### Searching crystals of space group I-42d for a target linear thermal expansion coefficient at 300 K

Here 12 crystals of space group I-42d are checked one at a time for a linear thermal expansion coefficient at 300 K of 7.34 ×10⁻⁶/K, to within 0.20 ×10⁻⁶/K, using PET-OMAD-S in UPET 0.3.1. Here is the Debye temperature of each candidate, from earlier calculations.

| candidate | elastic Debye temperature (K) |
|---|---|
| CdSiAs2 | 286.8 |
| GaAlSb2 | 258.3 |
| TiAlN2 | 671.1 |
| CdGeAs2 | 247.0 |
| LiGaTe2 | 169.2 |
| MgSnAs2 | 237.4 |
| CuBTe2 | 301.8 |
| GaInN2 | 462.6 |
| InAlN2 | 520.3 |
| AlCuS2 | 387.4 |
| ScInN2 | 388.7 |
| Al2AsP | 423.9 |

In earlier results for crystals of space group I-42d, the linear thermal expansion coefficient at 300 K was mostly smaller where the Debye temperature was higher. This helps decide which candidate to try.

We start with AlCuS2 and get 6.44 ×10⁻⁶/K. The value falls short, so we pick CuBTe2, with a lower Debye temperature of 301.8 K. Its result is 7.30 ×10⁻⁶/K. This is the one. No further candidates are needed.